I looked for the biaxial strain in the (001) plane at which NbAs (I4_1md) has a density of 8.23 g/cm³, allowing 0.01 g/cm³ either way, using PET-OMAD-S in UPET. Runs are possible only at the following settings: -2, -1, 0, +1 and +2 %.

The calculation at 0 %, the first of the series, gave 8.10 g/cm³. It is known that stretching a crystal usually lowers its density. As the value was too low, the next run used -2 %, and the result was 8.23 g/cm³. With this result the target is met within the tolerance, after two runs.